Finding a target formation energy among crystals that contain cadmium

We search 12 crystals that contain cadmium for a formation energy of −1.1504 eV/atom, within 0.0900 eV/atom. Each candidate is calculated in turn with WC in GPAW. The volume per atom of each candidate is known from earlier calculations. The values are listed below.

```
candidate    structure  volume per atom (Å³)
Sc4ZnCdO8        F-43m                 12.30
BeCd2HgTe4        Pmm2                 30.69
MgZnCdSe3         P3m1                 25.48
ZnCdO2             R3m                 13.76
Mg2Cd2SeS3        Amm2                 24.41
Al2CdS4         spinel                 19.25
CdPbTe2         Pmn2_1                 30.89
Mg2ZnCdSeS3       Amm2                 22.99
CdCu2GeSe4       I-42m                 22.75
ZnCdSe2            R3m                 25.10
ZnAl4CdO8        F-43m                 10.07
MgCdS2            P3m1                 23.62
```

The choice follows a trend seen in earlier results for crystals that contain cadmium. Those with a larger volume per atom mostly have a higher formation energy.

1. First comes ZnCdSe2. Its result is −0.5948 eV/atom.
2. This lies above the target. We therefore try Al2CdS4, whose volume per atom is smaller, at 19.25 Å³. Its result is −1.0249 eV/atom.
3. Since the result is too high, ZnCdO2 comes next. Its volume per atom of 13.76 Å³ is smaller. The calculation gives −1.1806 eV/atom.

This is the crystal that was looked for. The search took three runs.